## Determination of the biaxial strain in the (0001) plane that yields a prescribed minimum direct gap in MoS2 (P6_3/mmc)

At which biaxial strain in the (0001) plane does the minimum direct gap of MoS2 (P6_3/mmc) come to 2.34 eV, within 0.02 eV? This is determined below with HSE06 in VASP 6.6.1. The geometries used here had been obtained beforehand by relaxation with PBE+D3(BJ). The settings considered here are restricted to -1, 0, +1 and +2 %.

The search is begun at 0 %, where 2.19 eV is found. As the value lies below the target and one run alone does not indicate the trend, +2 % is tried next, giving 1.93 eV. From a straight line through the two most recent results, the target is expected at about -1.2 %. The run is made at -1 %, the nearest available setting, and gives 2.34 eV. The target is thus reached within the tolerance, and the search was completed after three runs.